Target: a band gap of 8.17 eV, within 0.10 eV, among 9 crystals of space group I-4. Candidates are computed one by one using GLLB-SC in GPAW. Relaxation of the structures was done earlier with r2SCAN. Candidates and their mean atomic mass, known beforehand:

\begin{tabular}{lr}
\hline
candidate & mean atomic mass (u) \\
\hline
MgCdSi2As4 & 62 \\
BeTeO4 & 33 \\
AlAsO4 & 28 \\
Mg2SiGeP4 & 34 \\
In2CdTe4 & 122 \\
Al2CdS4 & 42 \\
In2CdS4 & 67 \\
ZrSnSe4 & 88 \\
In2CdSe4 & 94 \\
\hline
\end{tabular}

The choice is guided by earlier results for crystals of space group I-4: where the mean atomic mass is higher, the band gap is mostly smaller. The search begins with Mg2SiGeP4, at 2.48 eV. Since the value is too low, we pick AlAsO4 with its lower mean atomic mass (28 u) and obtain 8.21 eV. The result is within tolerance, so this is the crystal sought, and the search ends after two runs.